## Finding the biaxial strain in the (010) plane that gives Ge4Sn (R3m) a chosen density

Let me now determine at which biaxial strain in the (010) plane the density of Ge4Sn (R3m) equals 5.23 g/cm³ to within 0.01 g/cm³. I calculate it with GFN1-xTB, running tblite. I can only run the calculation at -1.2, 0, +1.2 and +2.4 %, so I will restrict the search to these settings.

To start, I take 0 % and get 5.26 g/cm³. The current result is too high. I use the fact that stretching a crystal usually lowers its density, so +2.4 % is the natural next step. It gives 5.12 g/cm³. Since the results at 0 % and +2.4 % bracket the target, the next run is at +1.2 %, between them. This gives 5.19 g/cm³. The target 5.23 g/cm³ lies between the results for 0 % and +1.2 %, which are neighbouring settings, but neither is close enough. The nearer of the two is 0 %, with 5.26 g/cm³. A straight line between them would reach the target at about +0.5 %.